For NiO2 (CdI2 type), we search for the strain along [0001] under uniaxial stress that gives a uniaxial stress of -0.40 GPa within 0.07 GPa. The runs use PET-OMAD-S+D3(BJ) in UPET 0.3.1. Calculations are available only at -3, -1.5, +1.5 and +3 %.

The first run, at +3 %, gives 1.08 GPa. Because more stretching needs more tensile stress, a result that is too high points to -1.5 %. That setting gives -0.17 GPa. A linear estimate from the last two runs gives about -2.3 %. We run at -3 %, the closest setting, and obtain -0.41 GPa. The result lies within the tolerance. The search ends after three runs.